For NiAs2O6 (P-31m), the aim is a mean nearest-neighbour distance of 1.910 Å within 0.001 Å, reached by varying the biaxial strain in the (0001) plane. The runs use MACE-MPA-0 in MACE 0.3.16. Calculations are available only at the settings -1, 0, +1 and +2 %.

At 0 %, the initial run gives 1.892 Å. It is known that stretching a crystal usually moves its atoms apart. As the result so far is too low, the search moves to +1 %, where the value is 1.901 Å. A straight line through the last two runs reaches the target at about +2.0 %. The nearest available setting is +2 %, which gives 1.910 Å. This value lies within the tolerance of the target, so the search stops here.